Sought: one of 16 crystals that contain copper with a mean nearest-neighbour distance of 2.669 Å, within 0.030 Å. Candidates are calculated one at a time with PBE+D3(BJ) in CP2K 2026.2. The following table gives the known mean atomic mass of each candidate.

<table>
<tr><th>candidate</th><th>structure</th><th>mean atomic mass (u)</th></tr>
<tr><td>CuSnPF</td><td>P4/mmm</td><td>58.1</td></tr>
<tr><td>CuSnO2</td><td>P4mm</td><td>53.6</td></tr>
<tr><td>CuAgAs2Se2</td><td>Pmn2_1</td><td>79.9</td></tr>
<tr><td>CuAgAu2Sn2</td><td>Immm</td><td>133.8</td></tr>
<tr><td>Cu4SO</td><td>P-43m</td><td>50.4</td></tr>
<tr><td>CdCu2SnO4</td><td>C2/m</td><td>52.8</td></tr>
<tr><td>Ba2CuTe3</td><td>P-6</td><td>120.2</td></tr>
<tr><td>CuAu2</td><td>P-3m1</td><td>152.5</td></tr>
<tr><td>ZnAlCuAs2</td><td>Pmmm</td><td>61.2</td></tr>
<tr><td>AlCuPbAs2</td><td>Pmmm</td><td>89.5</td></tr>
<tr><td>CuCl</td><td>I4_1/amd</td><td>49.5</td></tr>
<tr><td>SrCuSnO4</td><td>I4mm</td><td>47.7</td></tr>
<tr><td>Cu3Bi</td><td>Fm-3m</td><td>99.9</td></tr>
<tr><td>CuAuSn8</td><td>C222</td><td>121.0</td></tr>
<tr><td>TlCuSe2</td><td>I-42d</td><td>106.5</td></tr>
<tr><td>CuCl2</td><td>P4/mmm</td><td>44.8</td></tr>
</table>

Earlier results for crystals that contain copper show that a higher mean atomic mass mostly goes with a larger mean nearest-neighbour distance. This guides the choice of candidates. The search starts with CuSnPF, which gives 2.258 Å. The value falls short of the target, so the next candidate has a higher mean atomic mass. TlCuSe2, at 106.5 u, gives 2.486 Å. Drawing a straight line through the two most recent results points to a mean atomic mass of roughly 145.3 u. Among the candidates left, CuAu2 lies closest, at 152.5 u, and its calculation returned 2.657 Å. The result is within the tolerance. This crystal is the one sought, found after three runs.